We search 8 point defects in crystals that contain tin for a maximum gap near the Fermi level of 0.53 eV, within 0.08 eV, and calculate the maximum gap near the Fermi level for one candidate at a time with PBEsol in the unnamed plane-wave code. Earlier calculations supply the distance to the site's neighbours for all candidates, and I list them here.

| candidate | crystal structure | defect | mean distance to neighbours (Å) |
|---|---|---|---|
| CdAg2SnSeS3 | Cm | 8.33% Cl | 2.74 |
| Hf2SiSnO8 | I-4m2 | Ge-doped, cell of 48 atoms | 1.76 |
| SiSn6O8 | F-43m | 16.7% Ge | 1.88 |
| Ti2SnO6 | C2 | Sb-doped, cell of 36 atoms | 1.97 |
| Rb2SnCl6 | Fm-3m | Bi-doped, cell of 36 atoms | 2.59 |
| CdSnP2 | I-42d | Ga-doped, cell of 32 atoms | 2.39 |
| Si4GeSnC4 | I-4 | Pb-doped, cell of 40 atoms | 2.44 |
| Sn2S3 | Pnma | 12.5% Bi | 2.76 |

For point defects in crystals that contain tin, earlier results link a larger distance to the site's neighbours to a smaller maximum gap near the Fermi level in most cases, and this guides the choice. The first candidate is Sb-doped Ti2SnO6, and its maximum gap near the Fermi level is 2.24 eV. With the result above the target, we turn to a larger distance to the site's neighbours. The candidate Bi-doped Rb2SnCl6 has a distance to the site's neighbours of 2.59 Å and gives 1.96 eV. Since the last value is too high, the next candidate is Sn2S3 with 12.5% Bi, with a larger distance to the site's neighbours of 2.76 Å. We obtain 0.30 eV. We fit a straight line to the last two results and obtain a distance to the site's neighbours of about 2.74 Å for the target. The closest remaining candidate, CdAg2SnSeS3 with 8.33% Cl with 2.74 Å, gives 0.33 eV. For the target of 0.53 eV, the rule and the results so far narrow the distance to the site's neighbours to the range between 2.59 Å and 2.74 Å. None of the remaining candidates lies in that range, so the search finds no crystal. CdAg2SnSeS3 with 8.33% Cl's value of 0.33 eV is the closest I obtain.